Goal: the uniaxial strain along z where AlN (zinc blende)'s shortest interatomic distance comes to 1.916 Å, within 0.001 Å. Calculations are done with PBE in the unnamed plane-wave code. We can run the calculation at -2, 0, +1.5 and +2 % only.

First run: 0 %. Result: 1.907 Å. At this point the value is too low. The next setting follows from a known fact: stretching a crystal usually moves its atoms apart. So we take +2 %. This gives 1.919 Å. Draw a straight line through the last two results. It meets the target near +1.50 %. So the next run is at +1.5 %, which gives 1.916 Å. That is close enough. The search took three runs.

All runs described above are listed here in order.

```
strain (%)	shortest distance (Å)
0	1.907
2	1.919
1.5	1.916
```